The question is at which biaxial strain in the (0001) plane the minimum direct gap of Al2O3 (R-3c) reaches 7.9 eV, within 0.1 eV. I approached it with HSE06@PBE calculations in GPAW. These values refer to structures relaxed beforehand with PBEsol. Please keep in mind that only 0, +0.75, +1.5 and +2.25 % can be computed. Intermediate settings are not accessible.

At +1.5 %, the calculation gives 7.5 eV. That is too low, and a single run does not show which way to go, so the next run was at +2.25 %. It gave 7.3 eV. A straight line through the last two runs reaches the target at about 0.00 %. The nearest available setting is 0 %, which gave 8.0 eV. This agrees with 7.9 eV within the tolerance, so no further runs are needed.